Selecting from crystals that contain cobalt by maximum zone-centre phonon frequency without LO shift

To find a maximum zone-centre phonon frequency without LO shift of 131.33 cm⁻¹ within 7.00 cm⁻¹ among 10 crystals that contain cobalt, candidates are calculated one at a time with MACE-MPA-0 in MACE 0.3.16.

Values of mean nearest-neighbour distance for all candidates, taken from earlier calculations, are as follows.

| candidate | mean nearest-neighbour distance (Å) |
|---|---|
| Co2PdPtSi4 (Pm) | 2.3169 |
| Co3NiRu3 (R3m) | 2.5359 |
| TaCo (CsCl type) | 2.6504 |
| Co2PtRuSi8 (P4/mmm) | 2.3502 |
| Co2W2BP (Pmn2_1) | 2.2332 |
| TiCo3Ir3Mo (P-4m2) | 2.6307 |
| Al2CoPt (Imm2) | 2.5170 |
| CoNiPd2 (P3m1) | 2.5333 |
| Fe7Co3NiPd3 (P4mm) | 2.5440 |
| Co5Pd3 (P-6m2) | 2.5221 |

Since earlier results for crystals that contain cobalt show that a larger mean nearest-neighbour distance mostly goes with a lower maximum zone-centre phonon frequency without LO shift, the choice follows this trend.

Co3NiRu3 comes first and gives 234.83 cm⁻¹. Since the result is too high, we turn to a larger mean nearest-neighbour distance and take TaCo (2.6504 Å). It gives 128.94 cm⁻¹. It is thus the crystal sought, identified after two runs.